The volume per atom of GeTe (R3m) as a function of biaxial strain in the (0001) plane, with a search for a target value

At which biaxial strain in the (0001) plane does the volume per atom of GeTe (R3m) reach 25.87 Å³, within 0.03 Å³? I answer this with PET-OMAD-S calculations in UPET. Runs were possible only at -3, -2, -1 and 0 %, so the answer is limited to these settings.

The first run, at -2 %, gives 25.67 Å³. Because stretching a crystal usually gives it more volume and the current value is too low, the next setting to try is 0 %. It gives 26.09 Å³.

From a straight line through the last two points, the target should lie at about -1.0 %. The closest setting I can use is -1 %, and it gives 25.88 Å³. This is within the tolerance, so I stopped after three runs.

The following table gives every run from the steps above, listed in the order I ran them.

| strain (%) | volume per atom (Å³) |
|---|---|
| -2 | 25.67 |
| 0 | 26.09 |
| -1 | 25.88 |